# Finding the biaxial strain in the (001) plane that gives SrCl2 (fluorite) a chosen minimum direct gap

We seek the biaxial strain in the (001) plane at which SrCl2 (fluorite) has a minimum direct gap of 6.84 eV, to within 0.01 eV, and we use HSE06@PBE in GPAW to find it. The crystal structures used here come from an earlier relaxation with PBEsol. The calculations cover only the settings 0, +1, +2 and +3 %.

We begin at +1 % and obtain 6.78 eV. We are below the target but cannot yet tell which way to move, so we calculate at 0 % as well. This gives 6.84 eV. The value falls within the tolerance, which concludes the search.